We look for the share of Pt replaced by Pd at which Pt2SiGe (Pmc2_1) has a lattice parameter a of 3.6369 Å, within 0.0080 Å, and run PBE calculations in the unnamed code to find it. Runs exist only at the following settings: 0, 25, 50, 75 and 100 %.

At 75 %, the first calculation yields 3.6010 Å. The value lies below the target. A single run cannot tell the direction, so we try 100 % next and obtain 3.5450 Å. A linear estimate from the last two runs puts the target near 59 %. We run at 50 %, the closest setting available, and obtain 3.6389 Å. This lies within the tolerance, so the search stops.